Goal: a density of 5.439 g/cm³ for CdTe (zinc blende), within 0.006 g/cm³, set by biaxial strain in the (001) plane. All runs are PBE calculations in VASP 6.6.1. Only the following settings are available for runs: 0, +1.2, +2.4 and +3.6 %.

At 0 %, the result is 5.483 g/cm³.

Stretching a crystal usually lowers its density. As the value is too high, +1.2 % is the next setting to try. It gives 5.438 g/cm³.

The result lies within the tolerance, and no further runs are needed.

By interpolation, the setting for exactly 5.439 g/cm³ is about +1.17 %.